I am searching for the strain along [010] under uniaxial stress that brings the volume per atom of Al3InN4 (Cm) to 11.970 Å³, within 0.009 Å³. Each run is a PET-OMat-S calculation in UPET 0.3.1. For this, I am restricted to runs at -1.5, -0.75, 0, +0.75 and +1.5 %.

Run 1 at 0 %: 11.882 Å³. Result is too low. From physics, stretching a crystal usually gives it more volume. Next I ran +0.75 %, and it gave 11.928 Å³.

A straight line through the last two runs reaches the target at about +1.43 %. The nearest setting available is +1.5 %, which gives 11.971 Å³. This is within tolerance, so the search ends after three runs.